**Finding the share of C replaced by Si that gives C (diamond) the wanted mean nearest-neighbour distance**

We want the share of C replaced by Si at which C (diamond) has a mean nearest-neighbour distance of 1.64 Å, give or take 0.04 Å. I used WC in SIESTA 5.4.2 to find it. Any run would have to use one of 0, 12.5, 50, 87.5 and 100 %.

Starting at 87.5 %, I got 2.13 Å. That lies above the target. A second run at 100 % was needed to find the direction. It gives 2.36 Å.

A linear estimate through the last two runs points to about 61 %. 50 % is the nearest setting available, and it gives 1.90 Å. From the last two runs, a linear estimate gives about 22 %. The closest available choice is 12.5 %. The result there is 1.64 Å. This is close enough to 1.64 Å. The search ends after four runs.